### Finding the biaxial strain in the (001) plane that gives NbVO5 (Cm) a chosen band gap

The biaxial strain in the (001) plane is varied for NbVO5 (Cm). The aim is a band gap of 3.10 eV, with a tolerance of 0.01 eV. VASP computes each run with HSEsol. A separate relaxation with PBEsol gave the crystal structures. Only the following settings can be computed: -1.6, -0.8, 0, +0.8 and +1.6 %.

First run: at 0 %, the value is 3.03 eV. The value lies below the target. The direction is not yet known. So we try +1.6 %, which gives 2.96 eV. The linear estimate from the last two runs is about −1.60 %. We run the nearest setting, −1.6 %. The result is 3.16 eV. From the last two runs, a straight line gives about −0.64 %. We take −0.8 %, the nearest setting. It returns 3.09 eV. This is close enough. The search is complete after four runs.